# Band gap of GeBi2Te4 (single layer) as a function of biaxial strain in its plane

At what biaxial strain in its plane does the band gap of GeBi2Te4 (single layer) reach 0.40 eV, within 0.01 eV? Calculations with PBE in FLEUR are used to answer this. All calculations start from structures relaxed with PBEsol. Calculations are available only at -0.5, 0, +0.5 and +1 %.

The search begins at −0.5 %, with a result of 0.50 eV.

The value from the first run, at the end of the range, is too high. The search therefore continues on the one remaining side with +0.5 %, which yields 0.40 eV.

The target value 0.40 eV is reached within the tolerance, which ends the search.